There are 10 crystals that contain sulfur to choose from. We want one with a band gap of 3.3 eV, give or take 0.1 eV. Each candidate is calculated in turn with HSE06 in the unnamed plane-wave code.

Earlier calculations give the volume per atom of each candidate. The table lists them.

```
candidate,volume per atom (Å³)
MgS (zinc blende),22.74
PbS (WC type),26.89
K2S (antifluorite),33.96
SnS (zinc blende),34.02
ZnS (zinc blende),19.98
Na2S (antifluorite),23.01
Sn2TeS (P4/mmm),28.72
GeS2 (P4_2/nmc),23.07
CdS (zinc blende),25.50
PbS (rock salt),26.64
```

For crystals that contain sulfur, earlier results point one way. When the volume per atom is larger, the band gap is mostly smaller. That helps decide which candidate to try.

The first candidate is GeS2. Its band gap comes out at 2.3 eV. That falls short. Next is ZnS, whose volume per atom is smaller at 19.98 Å³. The calculation yields 3.3 eV. This is the crystal the search was looking for.